Problem: which of 14 crystals of space group Imm2 has a volume per atom of 22.2 Å³, within 0.7 Å³? The volume per atom is calculated with PBEsol in VASP, one candidate at a time. Known in advance for every candidate: the mean atomic mass.

\begin{tabular}{lr}
\hline
candidate & mean atomic mass (u) \\
\hline
ScGaCu2O4 & 38.22 \\
Ga2InSbAs2 & 87.64 \\
Ga2In3AsN4 & 61.49 \\
TiVMoN3 & 39.46 \\
Ga2Sb3AsN4 & 63.57 \\
ZrHfTi3N5 & 48.34 \\
Si7GeSn2 & 50.66 \\
Sr4Au4Bi2AsP & 138.52 \\
Cd4HgTe3Se2 & 119.10 \\
ZrHf2TiVN5 & 61.70 \\
HfTiSiGeO8 & 37.92 \\
Al6InAs2P5 & 41.53 \\
Cd3Se2S & 87.87 \\
BaSrSn2S6 & 65.47 \\
\hline
\end{tabular}

In earlier results for crystals of space group Imm2, the mean atomic mass and the volume per atom mostly rise together: a higher mean atomic mass, a larger volume per atom. This trend guides the search among the candidates.

ZrHfTi3N5 is calculated first and gives 10.3 Å³.

To raise the result, Cd3Se2S is taken next, with a higher mean atomic mass of 87.87 u. It gives 27.0 Å³.

The linear estimate from the last two results is a mean atomic mass of about 76.51 u. The closest remaining candidate is BaSrSn2S6, at 65.47 u, which gives 24.4 Å³.

Linear estimate: mean atomic mass about 46.52 u. Nearest remaining candidate: Si7GeSn2, 50.66 u. Result: 22.8 Å³.

The tolerance is met, and the search ends with this crystal.